# Reaching a target lattice parameter c for Ti3WO8 (P2/m) by adjusting the pressure

The target is a lattice parameter c of 9.229 Å for Ti3WO8 (P2/m). A deviation of up to 0.006 Å is acceptable. We change the pressure and calculate with PBEsol in VASP 6.6.1. Only the following settings can be chosen for a run: 0, 2.5, 5 and 7.5 GPa.

Let us start with 0 GPa. The result is 9.343 Å. The current value is too high. Here the physics helps, since pressure usually shortens the lattice parameters. The next setting is therefore 2.5 GPa. It gives 9.306 Å. Draw a straight line through the last two runs. It reaches the target at about 7.7 GPa. The nearest available setting is 7.5 GPa, which gives 9.227 Å. That is what we wanted. The target of 9.229 Å is reached within the tolerance, and the search ends after three runs.